### Solution: choosing the biaxial strain in the (001) plane that gives Al2CuAgSe4 (I-4) its wanted mean nearest-neighbour distance

Sought is the biaxial strain in the (001) plane that brings the mean nearest-neighbour distance of Al2CuAgSe4 (I-4) to 2.4243 Å, to within 0.0010 Å, as calculated with PBEsol in VASP 6.6.1. Results can be obtained for -2, -1, 0, +1 and +2 %, and for no other settings.

Starting at +1 %, the result is 2.4334 Å.

Here the value is too high. It is known that stretching a crystal usually moves its atoms apart, so 0 % is chosen next. The run gives 2.4291 Å.

By a linear estimate from the last two runs, the target lies near -1.1 %. The closest setting available, -1 %, gives 2.4249 Å.

The search therefore ends here, after three runs, with a result close enough to 2.4243 Å.

Below is a summary of all runs, kept in the order in which they were performed.

\begin{tabular}{lr}
\hline
strain (\%) & mean nearest-neighbour distance (Å) \\
\hline
1 & 2.4334 \\
0 & 2.4291 \\
-1 & 2.4249 \\
\hline
\end{tabular}